To find which of 13 point defects in crystals that contain oxygen reaches a defect formation energy of 3.2 eV (within 0.6 eV), candidates were run one by one with r2SCAN in the unnamed code.

For each candidate, the outward shift of the neighbours is already known from earlier calculations:

```
candidate,crystal structure,defect,mean outward shift of neighbours (Å)
Lu2O3,Ia-3,"Lu vacancy (site 2 of 2), cell of 39 atoms",0.308
Hf6O,P-31c,"O vacancy, cell of 41 atoms",-0.006
Cd6SnO8,Fm-3m,"O vacancy (6-fold site), cell of 29 atoms",-0.040
FeBO3,R-3c,"B-on-Fe antisite, cell of 40 atoms",-0.070
Sr3GeO5,P-43m,"Ge vacancy, cell of 35 atoms",0.342
W4S3O5,–,"O vacancy (site 4 of 4), sheet, cell of 35 atoms",-0.005
LiNbO2,P6_3/mmc,"Nb vacancy, cell of 31 atoms",0.053
CaNi3O4,Pm-3n,"Ca vacancy, cell of 31 atoms",0.015
Si3GeO8,Immm,"Ge-on-Si antisite (site 2 of 2), cell of 48 atoms",0.069
Zn3CdO4,P3m1,"O vacancy (site 3 of 4), cell of 31 atoms",-0.143
MgZn2O3,P6_3mc,"Zn vacancy (site 1 of 2), cell of 47 atoms",0.187
Ba2TaAlO6,P4/mmm,"Ta vacancy, cell of 39 atoms",0.236
LiTaO3,R3c,"Ta vacancy, cell of 39 atoms",0.240
```

Guided by earlier results for point defects in crystals that contain oxygen, where a larger outward shift of the neighbours mostly came with a higher defect formation energy, the search picks candidates accordingly.

Run 1: the B-on-Fe antisite in FeBO3, with 0.6 eV. The value is below target. A larger outward shift of the neighbours should help, so the O vacancy in W4S3O5 (outward shift of the neighbours −0.005 Å) was run next and gives 4.5 eV. Linear estimate from the last two results: an outward shift of the neighbours of about −0.027 Å. The closest candidate left is the O vacancy in Cd6SnO8, at −0.040 Å, which yields 3.5 eV. That matches the target of 3.2 eV, and the search ends after three runs.